The aim is to find the pressure at which K3AuO (Pm-3m) attains a density of 4.21 g/cm³ (tolerance 0.04 g/cm³). Calculations with PBE in ABINIT 10.8.3 are used to answer this. Results can be obtained at 0, 1.5, 3 and 4.5 GPa. Intermediate or additional settings are not available.

A first calculation is made at 0 GPa, with the result 3.64 g/cm³. At this stage the result is too low. It is known that pressure raises the density. The search therefore moves to 1.5 GPa, where the value is 3.89 g/cm³. A linear estimate from the last two results places the target near 3.4 GPa. At 3 GPa, the closest setting available, the value is 4.11 g/cm³. The last step went in the right direction but not far enough, so 4.5 GPa is tried next. It gives 4.29 g/cm³. Between 3 GPa and 4.5 GPa, two neighbouring settings, the result passes through the target of 4.21 g/cm³. Neither setting, however, gives a value within the tolerance, so the search finds no match. The nearest value is 4.29 g/cm³, obtained with 4.5 GPa. Interpolating linearly gives an estimate of about 3.8 GPa for the target.